Target: a band gap of 0.17 eV for Si3Sn (P-3m1), within 0.05 eV. I vary the thickness of a hydrogen-capped film with (10-10) faces and calculate with PBE, using GPAW 26.7.0. Runs are possible at 3.5, 7, 10.5 and 14 Å only.

At 3.5 Å the result is 1.14 eV. I started at one end of the available settings and the value was too high. Every remaining setting lies on one side. With 7 Å the value is 0.57 eV. Closer, not there yet. I continue to 10.5 Å and get 0.31 eV. Right way, too small a step. I try 14 Å, which gives 0.19 eV. This is within tolerance: 0.19 eV at 14 Å, after four runs.